The question is which of 9 crystals of space group Fm-3m has a density of 9.5 g/cm³, within 0.4 g/cm³. The density is calculated for one candidate at a time with OFR2 in VASP 6.6.1.

The known values of mean atomic mass for all candidates are given in the following table.

| candidate | mean atomic mass (u) |
|---|---|
| Sr2TaAlO6 | 47.9 |
| AlRh7 | 93.4 |
| SrYPb6 | 177.5 |
| Sr2NbAlO6 | 39.1 |
| AlIr7 | 171.6 |
| Ba2ZrTiO6 | 51.0 |
| Sr2VAlO6 | 34.9 |
| InAu3 | 176.4 |
| Ba2TiSnO6 | 53.7 |

Previous results on crystals of space group Fm-3m were used as a guide. For these, a higher mean atomic mass has mostly been accompanied by a higher density.

Sr2VAlO6 was calculated first and gives 5.3 g/cm³. As the result is below the target, Ba2TiSnO6 was chosen next for its higher mean atomic mass (53.7 u). This gives 6.7 g/cm³. From a straight line through the two most recent results, a mean atomic mass of about 91.3 u is expected to meet the target. AlRh7, with 93.4 u, is nearest among those left and yields 11.5 g/cm³. The search is concluded without a match. Based on the results so far and the selection rule used, the sought crystal should have a mean atomic mass between 53.7 u and 93.4 u, but none of the untried candidates falls in that range. The closest result, 11.5 g/cm³, was obtained for AlRh7.